Finding the strain along a shortest lattice vector under uniaxial stress at which WSeS (single layer) reaches a wanted minimum direct gap

Using FLEUR with PBEsol, we search for the strain along a shortest lattice vector under uniaxial stress at which the minimum direct gap of WSeS (single layer) equals 1.61 eV, allowing 0.01 eV. Before the calculations, the structures were relaxed using PBE. Runs can be performed at 0, +0.75, +1.5 and +2.25 %, but not at any intermediate setting.

Our first run is at 0 % and gives 1.65 eV.

Starting from an extreme setting, the first result came out too high. This leaves the settings on one side only, and the next run, with +0.75 %, yields 1.61 eV.

The result falls within the tolerance, and no further runs are needed.